Which of 8 crystals that contain palladium has a transverse speed of sound of 2.501 km/s, within 0.040 km/s? The transverse speed of sound is calculated with LDA in the unnamed plane-wave code, one candidate at a time.

Earlier calculations provide the following volume per atom for the candidates.

```
candidate              volume per atom (Å³)
Cr2Pd5Pt (I4/mmm)                     13.71
CoNiPd2Ge4 (Pm)                       14.02
PdPt3Te8 (R-3)                        23.32
Pd2AsP3 (P1)                          16.75
YPdSn (half-Heusler)                  22.79
Cu3Au4PdSn4 (C2/m)                    17.42
ScPdSn (half-Heusler)                 20.45
PdAs2 (C2/c)                          18.78
```

The choice is guided by earlier results for crystals that contain palladium. In these, a larger volume per atom mostly accompanies a lower transverse speed of sound. Cr2Pd5Pt is calculated first and gives a transverse speed of sound of 2.825 km/s. This is too high, so a crystal with a larger volume per atom is next: Pd2AsP3, with 16.75 Å³. It gives 3.087 km/s. The result for Pd2AsP3 moved away from the target, against the rule of thumb. The volume per atom is evidently not all that counts. The search continues. A value above the target calls for a larger volume per atom. The choice is ScPdSn, whose volume per atom is 20.45 Å³, and its result is 2.222 km/s. The last two results, taken on a straight line, point to a volume per atom near 19.26 Å³. The next candidate is therefore PdAs2, at 18.78 Å³, which gives 2.478 km/s. The result matches the target of 2.501 km/s within the tolerance. This crystal is the one looked for.